Selecting a crystal from crystals that contain magnesium by its mean nearest-neighbour distance

To find the crystal among 17 crystals that contain magnesium whose mean nearest-neighbour distance is 2.8551 Å, within 0.0400 Å, the candidates were calculated one by one with VASP 6.6.1 at the SCAN level.

The mean atomic mass of every candidate is already known and is listed in the table below.

```
candidate              mean atomic mass (u)
MgIn3Pt2 (R3m)                       126.49
MgPbSeS (P-6m2)                       85.63
MgSiO3 (Cmcm)                         20.08
LaYMgO4 (I4mm)                        45.16
MgCd2Se3 (P3m1)                       81.01
MgAg (CsCl type)                      66.09
Mg2Si (antifluorite)                  25.56
MgS (P4_2/mnm)                        28.18
Mg4AsBr5 (P-62m)                      57.17
CaMg2S3 (P-3m1)                       30.81
MgCd7Si4 (P-43m)                      76.96
MgZn3O4 (Amm2)                        35.56
SrMg2AlIn (I4mm)                      55.61
Mg2SeS (R3m)                          39.91
LiMgSn (half-Heusler)                 49.98
LiMgAuSn (F-43m)                      86.73
MgPd (CsCl type)                      65.36
```

Earlier results for crystals that contain magnesium show that those with a higher mean atomic mass mostly also have a larger mean nearest-neighbour distance, and this trend was used to guide the choice of candidates.

The first calculation was done for Mg4AsBr5, and the result is 2.5940 Å.

Because the last result is too low, MgCd2Se3 was taken next, as its mean atomic mass of 81.01 u is higher, and the calculation gives 2.6071 Å.

Since the result is too low, I chose a crystal with a higher mean atomic mass next, namely MgPbSeS (85.63 u), and it gives 2.8095 Å.

This is too low, so the next candidate should have a higher mean atomic mass: LiMgAuSn, with a mean atomic mass of 86.73 u, which gives 2.8340 Å.

That is within the tolerance, which identifies this crystal as the one being searched for.